At what shear strain between [100] and [001] is the band gap of Ba2CdS3 (Pnma) equal to 1.904 eV, within 0.008 eV? rev-vdW-DF2 calculations in CP2K 2026.2 give the answer. Runs are possible only at the following settings: 0, +1.8, +3.6 and +5.4 %.

A run at 0 % yields 1.981 eV.

Starting at the extreme setting left a value that is too high. Every remaining setting lies on one side. The next run uses +3.6 % and gives 1.923 eV.

The last two results, joined by a straight line, hit the target at about +4.8 %. A run at +5.4 %, the nearest setting, gives 1.882 eV.

No setting meets the target. +3.6 % and +5.4 % are neighbours, and the target lies between their results, but neither is within the tolerance. The closest is +3.6 %, with 1.923 eV. A straight line between the two results reaches 1.904 eV at about +4.4 %.

For reference, the runs above are listed here in the order they were done.

| strain (%) | band gap (eV) |
|---|---|
| 0 | 1.981 |
| 3.6 | 1.923 |
| 5.4 | 1.882 |